Matching a target lattice parameter a within a set of crystals of space group R3

We want to find, among 14 crystals of space group R3, one with a lattice parameter a of 5.2238 Å (within 0.0600 Å). Each candidate is calculated in turn using PBE+D3(BJ) in CP2K 2026.2. Each candidate's mean atomic mass is known beforehand and shown below.

```
candidate   mean atomic mass (u)
Li3SI                       36.0
AlGa2InSe6                  75.5
MgZnSn2O6                   42.3
Sn3SeS5                     66.2
LuAl2GaO6                   39.5
CdGeCl6                     49.7
Sn3Se5S                     87.0
MgCdSn2O6                   47.0
AlGa2InS6                   47.4
AlGaIn2Se6                  80.0
Al2GaInO6                   33.5
AlGaIn2S6                   51.9
AlGa2InO6                   37.7
AlGaIn2O6                   42.2
```

To choose the next candidate, it helps that for crystals of space group R3 a higher mean atomic mass has mostly gone with a larger lattice parameter a in earlier results. I started with AlGaIn2Se6, whose lattice parameter a comes out as 6.6962 Å. Too high, so the next choice is AlGaIn2O6, whose mean atomic mass is lower at 42.2 u. The result is 5.2211 Å. This crystal matches the target within tolerance, which ends the search.